At which biaxial strain in the (001) plane does the strain normal to the plane of TiB (Pnma) reach 0.7 %, to within 0.1 %? We answer this with PET-OMAD-S calculations in UPET. Keep in mind that runs can be done only at -1.6, -0.8, +0.8 and +1.6 %.

We start at +1.6 % and obtain -0.6 %. The value so far is too low. Since a crystal that is stretched in a plane usually gets thinner across it, the next run uses -0.8 %, which gives 0.3 %.

A linear estimate from the last two runs puts the target near -1.87 %. We run at -1.6 %, the closest setting available, and get 0.7 %. This is within the tolerance, so the search ends here.